Of 13 crystals of space group Cmmm, the one whose degree of spin polarisation near the Fermi level equals 15.1 % to within 2.0 % is to be identified. Calculations are done singly, with r2SCAN using VASP. Prior to these calculations, all structures had been relaxed using PBEsol. The mean atomic mass is already known for every candidate and is listed below.

| candidate | mean atomic mass (u) |
|---|---|
| NbCrS4 | 45.52 |
| Fe2CoIr | 90.71 |
| MnAu5 | 173.30 |
| Fe5Co3Ni2 | 57.34 |
| MnNi7 | 58.22 |
| AgRu | 104.47 |
| MnCo2Pt5 | 143.53 |
| CoAg3 | 95.64 |
| MnFe7 | 55.73 |
| MnPt7 | 177.56 |
| MnFe2Ni2Pt3 | 108.66 |
| TaMn | 117.94 |
| Fe4Co3Ni | 57.36 |

In earlier work on crystals of space group Cmmm, crystals with a higher mean atomic mass have mostly shown a lower degree of spin polarisation near the Fermi level. The next candidate is chosen with this in mind.

The first calculation, for MnAu5, yielded 19.1 %. The value lies above the target. The next calculation was for MnPt7, which has a higher mean atomic mass (177.56 u), and the result was 13.2 %. The result matches the target of 15.1 %, so this is the crystal that was looked for. The search took two runs.